Using PBEsol in SIESTA 5.4.2, we looked for the strain along [100] under uniaxial stress at which the density of Ta3NbP4 (Pm) equals 9.934 g/cm³ to within 0.008 g/cm³. The settings open to us are -2.4, -1.2, 0, +1.2 and +2.4 %, and no runs are possible in between.

The search begins at 0 %, where the value is 10.004 g/cm³. Our current value is too high. Physics points the way here: stretching a crystal usually lowers its density. Following that, we moved to +1.2 % and obtained 9.953 g/cm³. The change was in the right direction but not large enough, so the next run at +2.4 % goes further and gives 9.911 g/cm³. The search ends without a setting that meets the tolerance. The target of 9.934 g/cm³ lies between the results for the neighbouring settings +1.2 % and +2.4 %, but neither comes close enough. The nearer of the two is +1.2 %, with 9.953 g/cm³, and a straight line between the two results reaches the target at about +1.7 %.